Which of these 12 crystals of three elements reaches a volume per atom of 15.88 Å³, within 0.60 Å³? We find out by running PBE+D3(BJ) in VASP 6.6.1 on one candidate after another. The table below gives the mean atomic mass of each candidate, which is known beforehand.

```
candidate  structure  mean atomic mass (u)
VSn2S6          C2/m                  53.4
BeSO4          F-43m                  17.5
ScB7N8          Pmm2                  14.5
PtSn2S6        P-3m1                  69.4
AlInSe3           Cm                  75.7
Cd2SeS          P3m1                  84.0
W4Te7Se           Pm                 142.3
AlBP2          P-4m2                  24.9
PtSn3Se8        C2/m                  98.6
ZnBe3O4        I-42m                  19.6
ZnCdCl4         P2/m                  53.3
B4SbN3          Pmm2                  25.9
```

Among crystals of three elements, a higher mean atomic mass mostly goes with a larger volume per atom, according to earlier results. That helps us pick the next candidate.

The first candidate is ZnBe3O4, and its volume per atom comes out as 7.99 Å³.

That is too low, so next we take a crystal with a higher mean atomic mass: AlInSe3, whose mean atomic mass is 75.7 u. It gives 23.94 Å³.

Drawing a straight line through the two latest results, we expect the target near a mean atomic mass of 47.4 u. We take ZnCdCl4 (53.3 u) and get 23.21 Å³.

That is too high, so next we take a crystal with a lower mean atomic mass: AlBP2, whose mean atomic mass is 24.9 u. It gives 15.55 Å³.

Close enough to 15.88 Å³. This crystal is the one we were after.